Question: which of 9 crystals of space group C2/c has a band gap of 3.13 eV, within 0.20 eV? The band gap is calculated with TPSS in VASP, one candidate at a time. The calculations used structures previously relaxed with r2SCAN. For all candidates the mean atomic mass is available in advance, as listed below.

| candidate | mean atomic mass (u) |
|---|---|
| AlCuAg2 | 76.57 |
| ScAlO3 | 23.99 |
| SiO2 | 20.03 |
| TaAsO5 | 47.98 |
| NaSbO2 | 44.19 |
| AuSb4 | 136.80 |
| YTaO4 | 55.64 |
| CdSi2SnO6 | 38.33 |
| TaPO5 | 41.70 |

Earlier results for crystals of space group C2/c show that those with a higher mean atomic mass mostly have a smaller band gap. This guides the choice of candidates.

1. The first candidate is AlCuAg2. Its band gap comes out as 0.00 eV.
2. Below target, so the next choice is ScAlO3, with a lower mean atomic mass of 23.99 u. It yields 4.14 eV.
3. A straight line through the last two results puts the target at a mean atomic mass of about 36.82 u. Of the remaining candidates, CdSi2SnO6 comes nearest (38.33 u). It gives 3.08 eV.

This is within the tolerance of the target, so this crystal is the one sought.